The search covers 13 crystals that contain oxygen and seeks a band gap of 2.18 eV, within 0.20 eV. The band gap of each candidate is calculated separately with r2SCAN+D3(BJ) in VASP 6.6.1. The structures were taken from an earlier relaxation with PBE+D3(BJ).

Each candidate's mean atomic mass is known in advance and appears in the following table.

| candidate | mean atomic mass (u) |
|---|---|
| GaCuO2 (P6_3/mmc) | 41.32 |
| Bi2SeO5 (Aem2) | 72.12 |
| ZnSn3O4 (P4mm) | 60.69 |
| ZnCdSn2O4 (P4mm) | 59.90 |
| CdSnO2 (Cm) | 65.78 |
| Ga2CdSnO6 (P-3m1) | 46.66 |
| CdH2O2 (P-3m1) | 29.28 |
| KBH8O7 (P-1) | 10.00 |
| AlAgSeO (Pmm2) | 57.46 |
| MgZnH4O4 (P2/m) | 15.77 |
| MgSnO2 (Cm) | 43.75 |
| Pb2CO2 (I-4m2) | 91.68 |
| AlHO2 (Pmn2_1) | 15.00 |

For crystals that contain oxygen, earlier results indicate that the mean atomic mass and the band gap mostly move in opposite directions: a higher mean atomic mass tends to accompany a smaller value of band gap. The choice of candidates follows this.

For KBH8O7, the first candidate, the calculation gives 4.53 eV.

To bring the value down, the next candidate is GaCuO2, with a higher mean atomic mass of 41.32 u. Its result is 1.18 eV.

A straight line through the previous two results reaches the target at a mean atomic mass of about 31.97 u. Calculating CdH2O2, the closest remaining candidate at 29.28 u, gives 2.20 eV.

This crystal fulfils the condition, which concludes the search.